We determine the biaxial strain in the (001) plane at which the mean nearest-neighbour distance of Si5GeN8 (Pm) reaches 1.741 Å, within 0.001 Å, using PBE calculations in Quantum ESPRESSO. Calculations are available only at -1.5, -0.75, 0, +0.75 and +1.5 %.

The calculation at 0 %, the starting point, gives 1.751 Å.

The value so far is too high. Since stretching a crystal usually moves its atoms apart, the next run used -1.5 %, which gave 1.742 Å. The target of 1.741 Å is thus met within the tolerance, and the search stops here.